Goal: find which of 16 films that contain silicon has a work function of 5.25 eV, within 0.06 eV. We calculate the work function one candidate at a time with LDA in VASP 6.6.1. Each candidate's mean nearest-neighbour distance is known from previous calculations and listed below.

| candidate | crystal structure | film | mean nearest-neighbour distance (Å) |
|---|---|---|---|
| Mg2PtSi(10-10) | P6_3/mmc | 7.4 Å | 2.520 |
| TaSi(0001) | P6_3/mmc | 14.8 Å | 2.443 |
| Hf2Si(101) | I4/mcm | 14.0 Å | 2.673 |
| SrAg2Si2(100) | I4/mmm | 4.3 Å | 2.537 |
| SiPbO4(100) | Pmn2_1 | 7.5 Å | 1.858 |
| Co3NiSi2(010) | P2_1/m | 5.5 Å | 2.276 |
| Ti2Si3Ge(010) | – | 8 Å, Ge at the surface | 2.492 |
| Hf2Ti3Si5(010) | – | 10 Å, Hf at the surface | 2.606 |
| SrSi(100) | Cmcm | 7.1 Å | 2.794 |
| TiVSi4(001) | – | 8 Å, V at the surface | 2.441 |
| Si2Sn(110) | I4_1/amd | 5.2 Å | 2.436 |
| WMo2Si6(001) | C222 | 19.6 Å | 2.509 |
| NiPtSi2(010) | Pmc2_1 | 17.2 Å | 2.302 |
| CoNi2Si6(100) | Immm | 7.5 Å | 2.290 |
| FeCoRuSi(110) | F-43m | 8.0 Å | 2.391 |
| Ni2PdPtSi2(11-20) | P3m1 | 3.9 Å | 2.281 |

Earlier work on films that contain silicon suggests a rule of thumb: where the mean nearest-neighbour distance is larger, the work function is mostly smaller. We follow it here.

The first run is Si2Sn(110), giving 4.47 eV.

Below target. Next is Co3NiSi2(010), with a smaller mean nearest-neighbour distance (2.276 Å). Result: 5.22 eV.

Good enough. Co3NiSi2(010) comes out at 5.22 eV, so we stop here after two runs.